Target surface energy within a set of films with (11-20) faces

Using MACE-MPA-0 in MACE 0.3.16, we calculate the surface energy of 8 films with (11-20) faces one by one until one reaches 1.46 J/m² within 0.05 J/m². The mean nearest-neighbour distance of each candidate is known from earlier calculations:

```
candidate           crystal structure   film  mean nearest-neighbour distance (Å)
Al4AsP3(11-20)                    R3m  5.9 Å                                 2.34
SrGeTeO6(11-20)                  P312  5.1 Å                                 1.90
Nb2MoCN2(11-20)                 P-6m2  5.9 Å                                 2.09
SrMg2As2(11-20)                 P-3m1  8.8 Å                                 2.74
BaSrO2(11-20)                   P-6m2  5.5 Å                                 2.43
HfNbCN(11-20)                   P-6m2  5.6 Å                                 2.11
AlIn2SbAs2(11-20)                P3m1  6.6 Å                                 2.58
Al2Ga2InSb5(11-20)                R3m  4.5 Å                                 2.67
```

The choice is guided by earlier results for films with (11-20) faces: there, a larger mean nearest-neighbour distance mostly means a lower surface energy. Starting with Nb2MoCN2(11-20), we obtain a surface energy of 2.12 J/m². Since the value is too high, we pick BaSrO2(11-20), whose mean nearest-neighbour distance is larger at 2.43 Å. The result is 0.76 J/m². A straight line through the last two results puts the target at a mean nearest-neighbour distance of about 2.25 Å. Of the remaining candidates, Al4AsP3(11-20) comes nearest (2.34 Å) and gives 0.78 J/m². This is too low, so next is a crystal with a smaller mean nearest-neighbour distance: HfNbCN(11-20), with 2.11 Å. It gives 1.68 J/m². With all four runs done, the search has not reached its target of 1.46 J/m². The mean nearest-neighbour distance sought should fall between 2.11 Å and 2.34 Å, as the results and the search rule indicate, but the untried candidates all lie outside that range. The closest value, 1.68 J/m², belongs to HfNbCN(11-20).